This section asks one question. What pressure gives Y (hcp) a lattice parameter a of 3.585 Å, within 0.007 Å? Runs with PET-OMAD-S in UPET settle it. We can compute results at 0, 1, 2 and 4 GPa, and at no other setting.

The first run, at 0 GPa, gives 3.600 Å.

The value so far is too high. It is known that pressure usually shortens the lattice parameters. The next run therefore used 2 GPa and gave 3.535 Å.

The target lies between the results at 0 GPa and 2 GPa. The next run is at 1 GPa, between the two. It gives 3.567 Å.

No setting meets the target of 3.585 Å. It falls between the results for 0 GPa and 1 GPa, which are neighbours. Both miss the tolerance. 0 GPa comes closest, at 3.600 Å. Linear interpolation places the target near 0.5 GPa.